**The band gap of AlGa3P4 (Amm2) as a function of pressure, with a search for a target value**

For AlGa3P4 (Amm2), I want the pressure that puts the band gap at 1.374 eV, within 0.005 eV. The runs use PBEsol in ABINIT 10.8.3. I could only run the calculations at 0, 1.5, 3, 4.5 and 6 GPa.

The first run, at 0 GPa, gives 1.450 eV. At the extreme setting used first, the computed value is too high. The remaining settings lie on a single side, and 3 GPa is taken next. It gives 1.399 eV. Drawing a straight line through the last two results, I expect the target at about 4.5 GPa. At 4.5 GPa, the nearest setting, I get 1.371 eV. This result is within the tolerance, which ends the search after three runs.